**Share of S replaced by Se required for a target lattice parameter a in Na2S (antifluorite)**

The share of S replaced by Se at which the lattice parameter a of Na2S (antifluorite) reaches 6.7654 Å, within 0.0100 Å, is sought by calculations with PBEsol in VASP. Runs are possible only at the following settings: 0, 25, 50, 75 and 100 %.

At 50 %, a value of 6.6262 Å is obtained in the first run. The value lies below the target. To establish the direction, a further run is made at 25 %, which gives 6.5595 Å. Since the last step was in the wrong direction, 75 % is tried instead. It yields 6.6940 Å. The change was in the right direction but too small. A further step to 100 % is made and gives 6.7619 Å. The target of 6.7654 Å is thereby met within the tolerance. No further runs are needed.